### Screening crystals of space group P3m1 by elastic constant C13

Our target is an elastic constant C13 of 45.22 GPa, within 2.00 GPa, among 10 crystals of space group P3m1. The elastic constant C13 is calculated one crystal at a time with PET-MAD-S 1.6 in UPET.

Here is the mean nearest-neighbour distance for each candidate, taken from earlier calculations.

| candidate | mean nearest-neighbour distance (Å) |
|---|---|
| In6SbAs3N2 | 2.414 |
| Cd4TeSe2S | 2.639 |
| In2PN | 2.268 |
| Zn4Te2SeS | 2.473 |
| NbSi3Ge2C2 | 2.053 |
| Zn5Cd3S8 | 2.375 |
| Ga6Sb3AsP2 | 2.479 |
| YScInN3 | 2.318 |
| SnPb5TeSe5 | 3.097 |
| AlIn2Sb2P | 2.646 |

The choice is guided by earlier results for crystals of space group P3m1, in which those with a larger mean nearest-neighbour distance mostly have a lower elastic constant C13. Our first calculation, for Zn4Te2SeS, gives 31.37 GPa. Too low, so we move to a smaller mean nearest-neighbour distance and try In2PN (2.268 Å), which gives 55.22 GPa. A linear estimate from the last two results points to a mean nearest-neighbour distance of roughly 2.354 Å. The closest remaining candidate is Zn5Cd3S8, at 2.375 Å, which gives 44.87 GPa. This crystal meets the target, and we stop after three runs.